For NbN (NiAs type), we look for the biaxial strain in the (0001) plane at which the basal-plane product of resistivity and mean free path equals 25.120 ×10⁻¹⁶ Ω m² within a tolerance of 0.200 ×10⁻¹⁶ Ω m². The answer is found by running PBEsol calculations in the unnamed code at several settings. The settings available for runs are -1, 0, +1 and +2 %, and each run uses exactly one of them.

A first calculation at 0 % returns 23.899 ×10⁻¹⁶ Ω m². The result is too low, but one run cannot show which way the setting should change, so the next calculation is done at −1 %. It gives 24.987 ×10⁻¹⁶ Ω m². The result falls within the tolerance around the target 25.120 ×10⁻¹⁶ Ω m², which ended the search after two runs.